The question addressed was which of 11 crystals that contain phosphorus would have a band gap of 0.54 eV with a tolerance of 0.05 eV. Calculations with r2SCAN+D3(BJ) in VASP 6.6.1 were performed on one candidate at a time. Before these calculations, the structures were relaxed with r2SCAN.

For all candidates, the mean atomic mass was available beforehand. The values are listed below.

| candidate | mean atomic mass (u) |
|---|---|
| Al2SbP (R3m) | 52 |
| Al6As5P (Cm) | 47 |
| Ga6As5P (Cm) | 69 |
| GaInAsP (Cm) | 73 |
| GaInP2 (Cm) | 62 |
| CsPH2O4 (P2_1/m) | 29 |
| InSiP (R3m) | 58 |
| In6As5P (Cm) | 91 |
| AlGa3In2P6 (Cm) | 54 |
| GaAlP2 (Cm) | 40 |
| Al6SbAs2P3 (Cm) | 44 |

The choice of candidates was guided by earlier results for crystals that contain phosphorus, in which the band gap was mostly smaller where the mean atomic mass was higher. Starting with CsPH2O4, the calculation gave 5.97 eV. To lower the result, a candidate with a higher mean atomic mass was selected, namely In6As5P (91 u). It gave 0.22 eV. As the value fell short of the target, the next candidate was GaInAsP, whose mean atomic mass was lower at 73 u. The result was 0.54 eV. With this result the search was complete, as the crystal met the target.